The aim is to find, among 10 crystals of four elements, one with a volume per atom of 16.023 Å³ (tolerance 0.500 Å³). Each candidate is calculated in turn with PET-OMAD-S in UPET. Mean atomic mass is available for all candidates beforehand:

```json
[
  {"candidate": "ZrHf2TiN4", "structure": "P2/m", "mean atomic mass (u)": 69},
  {"candidate": "Ta2NbV2C5", "structure": "Imm2", "mean atomic mass (u)": 62},
  {"candidate": "Pb6TeSe2S3", "structure": "P4/mmm", "mean atomic mass (u)": 135},
  {"candidate": "NiPdPt2Si4", "structure": "Pm", "mean atomic mass (u)": 83},
  {"candidate": "Na2Bi2SeS3", "structure": "Imm2", "mean atomic mass (u)": 80},
  {"candidate": "TaNb2Al2W3", "structure": "C2", "mean atomic mass (u)": 122},
  {"candidate": "Lu4Ag2AuRu", "structure": "R-3m", "mean atomic mass (u)": 152},
  {"candidate": "Ta3ZnMo3Ge", "structure": "R3", "mean atomic mass (u)": 121},
  {"candidate": "SiGe4SnC6", "structure": "Cm", "mean atomic mass (u)": 42},
  {"candidate": "Zn3CdHgS5", "structure": "R3m", "mean atomic mass (u)": 67}
]
```

For crystals of four elements, previous results show a trend: higher mean atomic mass, mostly larger volume per atom. The choice of candidates follows it.

Ta2NbV2C5 first: 10.146 Å³. Too low. Moving to a higher mean atomic mass, I ran NiPdPt2Si4 (mean atomic mass 83 u) and got 14.062 Å³. Below target, so the next candidate has a higher mean atomic mass: Ta3ZnMo3Ge at 121 u. It gives 15.674 Å³. This crystal meets the target within the tolerance. Total: three runs.